Calculations with PBE in VASP, done one candidate at a time, are used to find which of 10 crystals of space group C2/m has an effective hole mass of 0.47 mₑ within 0.10 mₑ. Structural relaxation preceded these calculations and was done with PBEsol. From earlier calculations, the band gap of every candidate is already known:

| candidate | band gap (eV) |
|---|---|
| Y2InN3 | 1.583 |
| Sc3Al2InN6 | 0.834 |
| MgV2O6 | 2.542 |
| SiGeO4 | 2.999 |
| Rb2GeSe3 | 1.479 |
| Y2ScInN4 | 0.915 |
| Pb2OF5 | 0.986 |
| Al4GeO8 | 3.855 |
| Li2AlGaO4 | 4.813 |
| BaSrCd4P4 | 0.873 |

For crystals of space group C2/m, earlier results show that the effective hole mass is mostly larger where the band gap is larger. This rule guides which candidate comes next. The first candidate is BaSrCd4P4, with an effective hole mass of 0.18 mₑ. The value is below the target. A candidate with a larger band gap, Pb2OF5 at 0.986 eV, gives 1.50 mₑ. Too high a value calls for a smaller band gap. The candidate Y2ScInN4, with 0.915 eV, is calculated next and gives 0.58 mₑ. No match was found. Judging by the results gathered and the rule used to steer the search, the expected band gap lies between 0.873 eV and 0.915 eV, but none of the candidates not yet tried falls within it. Of the crystals computed, Y2ScInN4 came closest, at 0.58 mₑ.